At what biaxial strain in the (10-10) plane does the Fermi velocity of GeSn2C (R3m) reach 4.39 ×10⁵ m/s, to within 0.01 ×10⁵ m/s? We answer this with calculations using PBE in Quantum ESPRESSO. The setting cannot be varied freely here, because results can be obtained at -1.5, -1, -0.5 and 0 % and at no other values.

At 0 %, the starting point, the result is 4.50 ×10⁵ m/s. With the first setting taken from one end of the range, the value it gives is too high, and so the search can only continue in one direction. Moving on to -0.5 %, we obtain 4.39 ×10⁵ m/s. This is within the tolerance of the target, so the search ends here.